Screening indium vacancies for a chosen defect formation energy

The question was which of 12 indium vacancies came to a defect formation energy of 3.97 eV, within 0.10 eV. Candidates were calculated one after the other with PET-OMat-S in UPET 0.3.1. The table below records the outward shift of the neighbours of the candidates, taken from earlier calculations.

```
candidate,crystal structure,defect,mean outward shift of neighbours (Å)
AlIn2AsP2,P3m1,"In vacancy (next to 1 As and 3 P), cell of 23 atoms",-0.2
AlGa2In2N5,R3m,"In vacancy (site 2 of 2), cell of 39 atoms",0.1
Y2ScInN4,R3m,"In vacancy, cell of 31 atoms",0.1
AlIn2N3,P3m1,"In vacancy (site 1 of 2), cell of 23 atoms",0.2
In2SbAs,R3m,"In vacancy (next to 3 As and 1 Sb), cell of 31 atoms",-0.2
Ga2In2SbP3,Cmm2,"In vacancy, cell of 31 atoms",-0.4
In4Sb3P,Pmm2,"In vacancy (next to 4 Sb), cell of 31 atoms",-0.5
In6AsP5,C222,"In vacancy (next to 4 P), cell of 23 atoms",-0.1
AlIn2Sb2As,P3m1,"In vacancy (next to 1 As and 3 Sb), +2% biaxial strain in the (0001) plane, cell of 23 atoms",-0.4
In2SbP,P3m1,"In vacancy (next to 3 P and 1 Sb), cell of 35 atoms",-0.2
Al2GaInN4,P-42m,"In vacancy, cell of 31 atoms",0.0
Sc4In3N7,R-3m,"In vacancy (site 2 of 2), cell of 41 atoms",0.2
```

Guide for the choice: in earlier results for indium vacancies, those with a larger outward shift of the neighbours mostly also had a higher defect formation energy.

A first calculation on the In vacancy in Y2ScInN4 gave a defect formation energy of 4.70 eV. The last result was above the target. Next was the In vacancy in Al2GaInN4, chosen for its smaller outward shift of the neighbours of 0.0 Å, and it gave 5.64 eV. For the In vacancy in Al2GaInN4, the result moved away from the target, against the expected trend. The outward shift of the neighbours alone did not settle it. The search was continued. Since the value was too high, the next candidate needed a smaller outward shift of the neighbours. The In vacancy in Ga2In2SbP3, at -0.4 Å, was run and gave 2.56 eV. Result too low. Moved to a larger outward shift of the neighbours with the In vacancy in AlIn2AsP2 (-0.2 Å): 3.56 eV. The last two results, joined by a straight line, placed the target near an outward shift of the neighbours of -0.1 Å. The nearest candidate left, the In vacancy in In6AsP5 at -0.1 Å, was run next and gave 4.01 eV. The value fell within the tolerance, so the search ended with this crystal.